# Crystals of space group P4/nmm screened for a given longitudinal speed of sound

Among 12 crystals of space group P4/nmm, we looked for a crystal with a longitudinal speed of sound of 6.25 km/s, within 0.10 km/s. Each candidate was calculated separately with PBEsol in the unnamed plane-wave code.

Earlier calculations had given the volume per atom for every candidate. The values were as follows.

```
candidate  volume per atom (Å³)
TiV2N                    11.381
TiCuMo                   14.186
ThNCl                    18.787
ZrCoBC                   10.349
ThAs2                    23.297
NaMnP                    16.090
TaRuN                    11.771
ThSbTe                   28.875
TiS                      14.771
Ta2Ni3                   13.293
NbMo                     16.316
TiTa2N                   13.824
```

For crystals of space group P4/nmm, earlier results had shown that the volume per atom and the longitudinal speed of sound mostly moved in opposite directions, with a larger volume per atom giving a lower longitudinal speed of sound. We relied on this when choosing. The search began with TiCuMo. Its longitudinal speed of sound was calculated as 6.11 km/s. Because the last result was too low, Ta2Ni3, with a smaller volume per atom of 13.293 Å³, was calculated next and gave 5.11 km/s. Ta2Ni3 did not follow the rule of thumb, and its result ended further from the target. The volume per atom therefore did not fully decide the outcome, and we carried on. Since the value was too low, the next candidate had a smaller volume per atom. This was ZrCoBC, with a volume per atom of 10.349 Å³, and it gave 7.84 km/s. From the last two results, a linear estimate pointed to a volume per atom of about 12.064 Å³. Among the remaining candidates, TaRuN was closest, with 11.771 Å³, and its result was 6.27 km/s. That result matched 6.25 km/s within the tolerance, so the search stopped after four runs.